The volume per atom of TiO2 (P4_2/mnm) is to reach 10.259 Å³ within 0.020 Å³. The biaxial strain in the (100) plane needed is found by calculations with PET-OMAD-S in UPET 0.3.1. Only the settings -2.4, -1.2, 0, +1.2 and +2.4 % are available for runs.

At 0 % the value is 10.316 Å³. The value so far is too high. Since stretching a crystal usually gives it more volume, the next setting is −2.4 %, which gives 10.116 Å³. A straight line through the last two results points to about −0.7 %. The nearest setting, −1.2 %, gives 10.216 Å³. Between −1.2 % and 0 % the result passes 10.259 Å³, but neither setting is close enough. Best available: −1.2 %, 10.216 Å³. Estimated crossing by linear interpolation: about −0.7 %.

The table lists every run in the order performed.

```
strain (%)  volume per atom (Å³)
0                         10.316
−2.4                      10.116
−1.2                      10.216
```